The task is to find, among 11 crystals of three elements, one whose formation energy is -0.6495 eV/atom to within 0.0800 eV/atom. Each candidate is calculated in turn with PBEsol in VASP.

From earlier calculations we already know the mean nearest-neighbour distance of every candidate. These values are collected in the following table.

```json
[
  {"candidate": "CrHg2Ge2", "structure": "Imm2", "mean nearest-neighbour distance (Å)": 2.644},
  {"candidate": "BiFeO3", "structure": "R3m", "mean nearest-neighbour distance (Å)": 1.988},
  {"candidate": "WTeO6", "structure": "P4/mbm", "mean nearest-neighbour distance (Å)": 1.906},
  {"candidate": "LaScO3", "structure": "C2/c", "mean nearest-neighbour distance (Å)": 2.134},
  {"candidate": "CaCo2As2", "structure": "I4/mmm", "mean nearest-neighbour distance (Å)": 2.460},
  {"candidate": "AlGa4P5", "structure": "R3m", "mean nearest-neighbour distance (Å)": 2.355},
  {"candidate": "SrGe6N8", "structure": "Imm2", "mean nearest-neighbour distance (Å)": 1.883},
  {"candidate": "Ge4Sn3C", "structure": "R3m", "mean nearest-neighbour distance (Å)": 2.312},
  {"candidate": "AlCuIr", "structure": "P3m1", "mean nearest-neighbour distance (Å)": 2.541},
  {"candidate": "Hg2SeS", "structure": "P6_3mc", "mean nearest-neighbour distance (Å)": 2.575},
  {"candidate": "Ga5Sb3As2", "structure": "R3m", "mean nearest-neighbour distance (Å)": 2.538}
]
```

Earlier calculations on crystals of three elements show that the formation energy mostly increases with the mean nearest-neighbour distance. This rule, which we apply only to crystals of three elements, guides the choice. Starting with LaScO3, we find a formation energy of -3.6283 eV/atom. Too low. We therefore choose CrHg2Ge2, whose mean nearest-neighbour distance is larger (2.644 Å), and find 0.3799 eV/atom. The linear estimate from the last two results is a mean nearest-neighbour distance of about 2.513 Å. We take Ga5Sb3As2, whose mean nearest-neighbour distance of 2.538 Å is nearest, and obtain -0.1666 eV/atom. From a straight line through the last two results we estimate a mean nearest-neighbour distance of 2.444 Å. The nearest candidate left is CaCo2As2, with 2.460 Å, giving -0.6543 eV/atom. The result fits the target of -0.6495 eV/atom, so this is the crystal we wanted. In all, the search took four runs.